Task: find the strain along [100] under uniaxial stress at which the density of Ga2In2AsN3 (Pm) reaches 5.990 g/cm³, within 0.005 g/cm³. Calculations with PBE in CP2K answer this. The available settings are -1.5, -0.75, 0, +0.75 and +1.5 %, and nothing in between can be run.

Run one: 0 %, giving 6.040 g/cm³. The value so far is too high. Since stretching a crystal usually lowers its density, the next setting is +0.75 %. It gives 6.019 g/cm³. A straight line through the last two runs reaches the target near +1.79 %. The nearest available setting is +1.5 %, which gives 5.993 g/cm³. Close enough to 5.990 g/cm³. The search stops after three runs.

All runs described above are listed below in the order they were made.

| strain (%) | density (g/cm³) |
|---|---|
| 0 | 6.040 |
| 0.75 | 6.019 |
| 1.5 | 5.993 |